**How I found the biaxial strain in the (0001) plane for a chosen band gap in Al4Se3S (P3m1)**

The question is at which biaxial strain in the (0001) plane the band gap of Al4Se3S (P3m1) reaches 1.29 eV, within 0.01 eV. I answered it with PBE+D3(BJ) calculations in VASP. For this I'm restricted to runs at -0.8, 0, +0.8 and +1.6 %.

First I tried 0 %. That gives 1.24 eV.

That is too low, and one run doesn't tell me which way to go, so I made a second run at +0.8 %. It gives 1.19 eV.

A straight line through the last two runs reaches the target at about -0.80 %. The nearest setting I can use is -0.8 %, which gives 1.29 eV.

That meets the target within the tolerance, after three runs.

I've put every run from above into the table below, in chronological order.

```json
[
  {"strain (%)": 0, "band gap (eV)": 1.24},
  {"strain (%)": 0.8, "band gap (eV)": 1.19},
  {"strain (%)": -0.8, "band gap (eV)": 1.29}
]
```